# Worked example: the pressure at which SrCaO2 (R-3m) reaches a given lattice parameter a

Worked exercise: using CHGNet 0.3.0 in the chgnet package, determine the pressure for which the lattice parameter a of SrCaO2 (R-3m) equals 3.5280 Å to within 0.0030 Å. The settings at which a run can be made are 0, 2, 4 and 6 GPa, and none besides.

At 6 GPa the calculation gives 3.4831 Å.

As the current value is too low and pressure usually shortens the lattice parameters, the search moves to 2 GPa. This gives 3.5261 Å. This lies within the tolerance, so we are finished after two runs.